# Finding the biaxial strain in the (001) plane that gives Ca3PbF8 (Cmmm) a chosen band gap

Calculations with PBE in GPAW seek the biaxial strain in the (001) plane at which the band gap of Ca3PbF8 (Cmmm) equals 5.026 eV, within 0.020 eV. Runs can be made at -3, -1.5, 0, +1.5 and +3 % only.

The first run, at 0 %, gives 5.072 eV. The value is above the target. The direction is not yet known, so a second run follows at −1.5 %. The result is 5.141 eV. A linear estimate from the last two runs puts the target near +1.0 %. The closest setting is +1.5 %, which gives 4.984 eV. The results for 0 % and +1.5 % lie on either side of the target of 5.026 eV. These two settings are neighbours, so no setting between them is available. Neither result is within the tolerance. The nearer one is +1.5 %, at 4.984 eV. A straight line between them gives about +0.8 %.